Matching a target volume per atom of CdSe (zinc blende) through adjustment of the strain along [110] under uniaxial stress

The aim is to determine the strain along [110] under uniaxial stress at which the volume per atom of CdSe (zinc blende) reaches 28.33 Å³ to within 0.02 Å³. The question is addressed through calculations with PBEsol in the unnamed plane-wave code. Runs were possible at -3, -1.5, 0, +1.5 and +3 % only, and the discussion below is confined to these settings.

At 0 %, the initial calculation yields a value of 28.12 Å³.

At +3 %, the calculation gives 28.32 Å³. This setting was selected because the preceding value was too low and because stretching a crystal usually gives it more volume. The deviation from the target is within the tolerance. The search is accordingly complete after two runs.